Which of 10 crystals with the fluorite structure has a volume per atom of 7.107 Å³, within 0.700 Å³? We calculate the volume per atom with rSCAN in GPAW 26.7.0, one candidate at a time.

The table lists the mean atomic mass of each candidate, which we already know.

```
candidate  mean atomic mass (u)
RuSi2                      52.4
TiH2                       16.6
TiO2                       26.6
HfO2                       70.2
ZrSe2                      83.1
GeSn2                     103.3
CdF2                       50.1
BaCl2                      69.4
ZrH2                       31.1
CaF2                       26.0
```

Earlier results for crystals with the fluorite structure show that those with a higher mean atomic mass mostly have a larger volume per atom. We use this to guide the choice. We begin the search with GeSn2 and obtain 27.626 Å³. Since the value lies above the target, we move to a lower mean atomic mass and take TiO2, at 26.6 u. It yields 9.181 Å³. A linear estimate from the last two results points to a mean atomic mass of about 18.0 u. We take TiH2, at 16.6 u the closest remaining candidate, and obtain 7.097 Å³. That value matches the target, 7.107 Å³, and the search ends after three runs.